# Screening crystals of four elements by formation energy

PBEsol calculations in Quantum ESPRESSO 7.5 are run on 9 crystals of four elements, one at a time, until one shows a formation energy of -0.2266 eV/atom within 0.0300 eV/atom. Earlier calculations give the volume per atom of each candidate:

```
candidate	structure	volume per atom (Å³)
Ta2Ru3MoSi3	Amm2	14.2
Zr4Nb2C3N3	P3m1	11.7
ZrTaCN	R3m	11.4
SnPbSO2	I4mm	16.7
CoPtIr2Si4	Pm	13.6
HgSnTeSe	Pm	27.0
Al4CoNi2Ir	Pmmm	12.1
SrZrPt2Bi2	R3m	25.2
K2TaNbO6	Pmm2	12.7
```

Earlier calculations on crystals of four elements show volumes per atom and formation energies rising mostly together: a larger volume per atom tends to come with a higher formation energy. The search relies on this. For Ta2Ru3MoSi3, the first candidate, the calculated formation energy is -0.5854 eV/atom. Since the value falls short of the target, we pick SrZrPt2Bi2, with a larger volume per atom of 25.2 Å³. Its result is -0.7645 eV/atom. The rule of thumb fails for SrZrPt2Bi2, whose result is further from the target. Since the volume per atom does not tell the whole story, the search continues. Since the value falls short of the target, we pick HgSnTeSe, with a larger volume per atom of 27.0 Å³. Its result is -0.2278 eV/atom. The result meets the target, so this crystal ends the search.